## Screening crystals that contain gallium for a chosen estimated Vickers hardness

Among 11 crystals that contain gallium, I want the one whose estimated Vickers hardness comes to 6.4 GPa within 0.1 GPa. The estimated Vickers hardness is calculated with PET-OMAD-S+D3(BJ) in UPET, candidate by candidate. For each candidate the formation energy is already known from earlier calculations, as follows.

```
candidate            formation energy (eV/atom)
Al5GaSb2P4 (Cm)                           −0.29
Ga5SbAs4 (Cm)                             −0.22
Ga3In2P5 (R3m)                            −0.25
Ga6As5P (P3m1)                            −0.28
AlGa3In2Sb2As4 (C2)                       −0.13
AlGa4Sb5 (R3m)                            −0.06
Al5Ga2In3As10 (Pm)                        −0.26
Ga4InSb3As2 (I-4m2)                       −0.09
AlGaInAs3 (Cm)                            −0.24
AlGa5N6 (Cm)                              −0.83
Al2GaSb2As (I-4m2)                        −0.13
```

For crystals that contain gallium, earlier results suggest that the estimated Vickers hardness is mostly lower where the formation energy is higher. I pick candidates on that basis. I start with AlGa5N6: 15.6 GPa. Since the value is too high, I pick AlGaInAs3, whose formation energy is higher at −0.24 eV/atom. Result: 4.6 GPa. Drawing a straight line through the last two points, I expect the target near a formation energy of −0.34 eV/atom. I take Al5GaSb2P4 (−0.29 eV/atom) and get 5.1 GPa. No match found. I made three runs in total. The data so far and the search rule suggest the crystal should have a formation energy from −0.83 eV/atom to −0.29 eV/atom, but every candidate left untried falls outside that range. The closest was Al5GaSb2P4 (5.1 GPa).